Using UPET with PET-OMat-S+D3(BJ), we calculate the lattice parameter a of 10 crystals of space group Pm that contain phosphorus one at a time, until one reaches 7.3560 Å within 0.0800 Å.

The following table shows the mean atomic mass for all candidates, taken as known.

```
candidate      mean atomic mass (u)
Al4Ga3InAs2P6                 47.98
Al4SbAsP2                     45.82
Ga4SbAsP2                     67.19
In8As5P3                      86.63
TaNbP2O10                     35.41
Al2Ga2Sb2AsP                  67.85
AlInAsP                       61.92
GaIn5P6                       69.14
In4SbAsP2                     89.74
Al3Ga2InP6                    43.42
```

Earlier results for crystals of space group Pm that contain phosphorus show that those with a higher mean atomic mass mostly have a larger lattice parameter a. We use this to guide the choice of candidates.

The calculation for Al4SbAsP2 comes first and gives 6.9597 Å. This is too low, so we turn to a crystal with a higher mean atomic mass: Al4Ga3InAs2P6, whose mean atomic mass is 47.98 u. It gives 6.8107 Å. Against our rule of thumb, Al4Ga3InAs2P6 takes us away from the target. Other factors besides the mean atomic mass must matter, and we proceed with the search. Since the value is too low, the next candidate should have a higher mean atomic mass. We take AlInAsP, with 61.92 u, which gives 7.0733 Å. We are below the target, and a crystal with a higher mean atomic mass comes next: Al2Ga2Sb2AsP, at 67.85 u. Its result is 7.1664 Å. Since the value is too low, the next candidate should have a higher mean atomic mass. We take In8As5P3, with 86.63 u, which gives 7.3866 Å. This crystal is the one we were looking for, so the search ends here.